**Finding the right strain along [010] under uniaxial stress for a chosen uniaxial stress in Ni5Pt2IrSi8 (Pm)**

The aim is to find the strain along [010] under uniaxial stress that gives Ni5Pt2IrSi8 (Pm) a uniaxial stress of −2.1 GPa, within 0.2 GPa. This is worked out with a series of calculations using PBEsol in the unnamed plane-wave code. Runs are possible at -1.6, -0.8, +0.8 and +1.6 %, and at no other settings.

The search opens at +0.8 %, with a result of 1.1 GPa. The value so far is too high. Since more stretching needs more tensile stress, the next setting to try is −0.8 %, which gives −1.1 GPa. The last two runs, joined by a straight line, reach the target at roughly −1.53 %. So the next run is at −1.6 %, the nearest setting available, giving −2.0 GPa. This meets the target of −2.1 GPa within the tolerance, so no further runs are needed. In all, the search took three runs.